The ionisation energy of films with (100) faces and the search for a target value

Which of 12 films with (100) faces has an ionisation energy of 5.15 eV, within 0.04 eV? We calculated the ionisation energy with PBEsol in VASP, one candidate at a time.

The table below lists the mean nearest-neighbour distance of each candidate from earlier calculations.

```
candidate       crystal structure    film  mean nearest-neighbour distance (Å)
Zn5TeS4(100)                I-4m2   3.9 Å                                2.267
GaAlSb2(100)                P-4m2  10.9 Å                                2.647
Ga3AsN2(100)                 Imm2   3.4 Å                                1.942
In5BiSb4(100)                Imm2   9.3 Å                                2.824
LiSnSb(100)                Cmc2_1   8.5 Å                                2.846
In3Sb2As(100)               I-4m2   6.8 Å                                2.737
AlGa2As2P(100)              I-4m2   7.9 Å                                2.389
CdPb3Te4(100)                C2/m  21.9 Å                                3.047
Mg5TeS4(100)                I-4m2   8.3 Å                                2.431
Cu2IN(100)                     C2   4.7 Å                                1.925
Ga3As2N(100)                 Imm2   7.5 Å                                2.085
AgAuS(100)                   Cmcm   8.9 Å                                2.413
```

For films with (100) faces, earlier results show that the ionisation energy is mostly lower where the mean nearest-neighbour distance is larger. The search made use of this. Ga3As2N(100) was calculated first. It gives 5.25 eV. To lower the result, we chose AlGa2As2P(100), whose mean nearest-neighbour distance is larger (2.389 Å). This gives 5.20 eV. A straight line through the last two results points to a mean nearest-neighbour distance near 2.693 Å. The nearest candidate left is In3Sb2As(100) (2.737 Å), and it gives 4.63 eV. The linear estimate for the mean nearest-neighbour distance is 2.420 Å. Among those left, AgAuS(100) is closest, at 2.413 Å. Its value is 5.46 eV. A linear estimate places the target near a mean nearest-neighbour distance of 2.534 Å. The closest remaining candidate is Mg5TeS4(100), with 2.431 Å, which gives 5.14 eV. Its value matches 5.15 eV within the tolerance, so this crystal is the one we looked for.